Selecting from crystals that contain oxygen by density

We searched 12 crystals that contain oxygen for one with a density of 2.9 g/cm³, within 0.1 g/cm³. Each candidate was calculated in turn with RPBE in SIESTA 5.4.2.

For each candidate, the table gives the known mean atomic mass.

\begin{tabular}{lr}
\hline
candidate & mean atomic mass (u) \\
\hline
Mg2HfTiO6 (P4/mmm) & 37.1 \\
Al2O3 (R-3c) & 20.4 \\
WMoO4 (Pnc2) & 57.3 \\
TiPbSeO2 (P4/mmm) & 73.2 \\
TiTaO4 (Cmmm) & 48.8 \\
Y2HfSiO7 (Cm) & 45.1 \\
CaCrO4 (I4\_1/amd) & 26.0 \\
NaLuO2 (I4\_1/amd) & 57.5 \\
BaTiO3 (cubic perovskite) & 46.6 \\
ZrSi2SnO8 (Immm) & 32.8 \\
K2TaNbO6 (R3m) & 44.8 \\
LiZrHfBiO6 (I-4) & 58.2 \\
\hline
\end{tabular}

For crystals that contain oxygen, earlier results show that the density is mostly higher where the mean atomic mass is higher. The search made use of this.

We began with Y2HfSiO7, which gives 4.9 g/cm³. The result exceeds the target. CaCrO4, with its lower mean atomic mass of 26.0 u, gives 2.9 g/cm³. This crystal meets the target of 2.9 g/cm³, and the search ends.